The aim is to find the pressure at which the band gap of K2GaBO4 (F-43m) reaches 3.60 eV, to within 0.02 eV. This is determined from calculations with PBEsol in the unnamed code. Results can only be obtained for 0, 2.5, 5 and 7.5 GPa.

The first run, at 0 GPa, gives 3.38 eV. A value below the target from the first run, taken at an end of the range, leaves only one direction open. Next in that direction is 2.5 GPa, with a result of 3.50 eV.

On a linear estimate from the two latest runs, the target lies near 4.6 GPa. The nearest setting is 5 GPa, giving 3.61 eV. This meets the target within the tolerance, so the search is complete after three runs.